## Finding a target effective hole mass among crystals of 5 elements

Goal: which of 14 crystals of 5 elements has an effective hole mass of 1.445 mₑ, within 0.050 mₑ? Effective hole mass calculated one candidate at a time, with r2SCAN in VASP.

The table lists the band gap for each candidate. These values come from earlier calculations.

```
candidate               band gap (eV)
Al3Ga3Sb2As3P (Cm)               1.17
Cs2InAgClF5 (I4mm)               2.50
AlGaIn4As3P3 (Cm)                0.77
Zn2CdHgTe2Se2 (Cmm2)             0.57
Sc6Al3Ga2InN12 (P-1)             1.67
MgZn2GaInO6 (Pm)                 1.38
Cd2GeSnAsP3 (P1)                 0.74
Ga4In2SbAs3P2 (P1)               0.66
CsAg2IBrCl (Amm2)                2.66
Cs2CdSnBr2Cl4 (I4/mmm)           1.86
AlIn2Si3C3N3 (P31m)              2.66
Cd3Pb9Te6SeS5 (Cm)               0.89
Y2Sc4AlGaN8 (P1)                 0.96
Y2ScAl8InN12 (Cm)                3.26
```

Among crystals of 5 elements, earlier results link a larger band gap to a larger effective hole mass in most cases. The choice follows this.

First calculation, Sc6Al3Ga2InN12: 0.651 mₑ. Too low a result points to a larger band gap, and Y2ScAl8InN12, at 3.26 eV, is calculated next, yielding 1.469 mₑ. Result for Y2ScAl8InN12 is 1.469 mₑ, close enough to 1.445 mₑ. Search ends after two runs.